The target is a work function of 5.2 eV, within 0.1 eV, among 8 films with (111) faces. Each candidate is calculated separately with LDA in VASP 6.6.1.

The mean nearest-neighbour distance of the candidates, taken from earlier calculations, is listed below.

\begin{tabular}{lrrr}
\hline
candidate & crystal structure & film & mean nearest-neighbour distance (Å) \\
\hline
Mg9CdHg2(111) & – & 8 Å, Hg at the surface & 3.020 \\
Ni5Ru2(111) & – & 14 Å, Ru at the surface & 2.422 \\
LuIn3(111) & Cu3Au type & 5.2 Å & 2.976 \\
CoSi2(111) & fluorite & 12.2 Å & 2.271 \\
Al9Co5Ag6(111) & – & 11 Å, Ag at the surface & 2.482 \\
Al9Co5Sb6(111) & – & 11 Å, Sb at the surface & 2.530 \\
PtSn2(111) & fluorite & 15.1 Å & 2.747 \\
Fe2Ni5(111) & – & 14 Å, Fe at the surface & 2.419 \\
\hline
\end{tabular}

For films with (111) faces, earlier results link a larger mean nearest-neighbour distance to lower values of work function in most cases, which guides the choice of candidate.

The first result, for Mg9CdHg2(111), is 4.0 eV.

Too low. Moving to a smaller mean nearest-neighbour distance, the next candidate is Al9Co5Sb6(111) (2.530 Å), which yields 3.9 eV.

The result for Al9Co5Sb6(111) moved away from the target, against the rule of thumb, so the mean nearest-neighbour distance is not all that counts. The search goes on. Since the result is too low, CoSi2(111) is chosen next for its smaller mean nearest-neighbour distance (2.271 Å). Its calculation yields 5.2 eV.

Being close enough to 5.2 eV, this crystal ends the search.